Among 14 crystals of space group R3, a crystal with a band gap of 4.600 eV, within 0.200 eV, was sought. Candidates were calculated one after another with LAK in VASP. The geometries used here came from an earlier relaxation with PBEsol. The known values of mean atomic mass for the candidates were:

```
candidate  mean atomic mass (u)
Au6SbAsS6                112.20
Mn3SO6                    29.29
Sc2AlInO6                 32.77
Ru4Si3Sn                  75.91
Li7TaO6                   23.25
Mn3TeO6                   38.84
GaInO3                    46.51
YAl3O6                    26.58
Cd2GePbO6                 60.06
MnAlBi2O6                 59.59
NaLiNb2O6                 31.17
Mn3SeO6                   33.98
LiHf2BiO6                 66.89
TiRu2BiO6                 55.50
```

Earlier results for crystals of space group R3 had shown that those with a higher mean atomic mass mostly had a smaller band gap. This guided the choice of candidates.

The first candidate, Mn3TeO6, gave a band gap of 0.504 eV. The value lay below the target. Li7TaO6, with a lower mean atomic mass of 23.25 u, was calculated next and gave 5.199 eV. Following a straight line through the two latest results, the target lay at a mean atomic mass of about 25.24 u. YAl3O6, at 26.58 u, was the nearest of those left and gave 6.091 eV. YAl3O6 did not follow the expected trend. Its result lay further from the target, showing that more than the mean atomic mass mattered, and the search continued from there. A result that high called for a higher mean atomic mass. The next candidate, Sc2AlInO6, with a mean atomic mass of 32.77 u, gave 4.490 eV. With this result, the crystal that had been sought was found after four runs.